Search among niobium-doped crystals for a target change in volume per atom

Which of 9 niobium-doped crystals has a change in volume per atom of 2.39 %, within 0.06 %? The change in volume per atom is calculated with CHGNet 0.3.0 in the chgnet package, one candidate at a time.

Earlier calculations provide the distance to the site's neighbours listed below for each candidate.

<table>
<tr><th>candidate</th><th>crystal structure</th><th>defect</th><th>mean distance to neighbours (Å)</th></tr>
<tr><td>ZnTe</td><td>zinc blende</td><td>Nb-doped, cell of 32 atoms</td><td>2.65</td></tr>
<tr><td>AlAs</td><td>zinc blende</td><td>Nb-doped, cell of 54 atoms</td><td>2.48</td></tr>
<tr><td>ZrSi2</td><td>Cmcm</td><td>Nb-doped, cell of 30 atoms</td><td>2.78</td></tr>
<tr><td>WMoO6</td><td>P4mm</td><td>Nb-doped, −1.5% biaxial strain in the (001) plane, cell of 32 atoms</td><td>1.93</td></tr>
<tr><td>ZrMnF6</td><td>Fm-3m</td><td>Nb-doped, cell of 32 atoms</td><td>1.95</td></tr>
<tr><td>LiTaO3</td><td>R3c</td><td>Nb-doped, cell of 40 atoms</td><td>2.03</td></tr>
<tr><td>HfGeO4</td><td>I4_1/a</td><td>Nb-doped, cell of 24 atoms</td><td>1.91</td></tr>
<tr><td>LuTaO4</td><td>C2/c</td><td>Nb-doped, cell of 24 atoms</td><td>1.93</td></tr>
<tr><td>BaSrTi2O6</td><td>Amm2</td><td>Nb-doped, cell of 40 atoms</td><td>2.03</td></tr>
</table>

Earlier results for niobium-doped crystals show that a larger distance to the site's neighbours mostly goes with a smaller change in volume per atom. This guides the choice of candidates.

The first candidate is Nb-doped LiTaO3, with a change in volume per atom of 0.21 %. The result lies below the target, so Nb-doped HfGeO4 is tried next, as its distance to the site's neighbours is smaller (1.91 Å). It gives 2.38 %. Result for Nb-doped HfGeO4: 2.38 %. This meets the target of 2.39 %.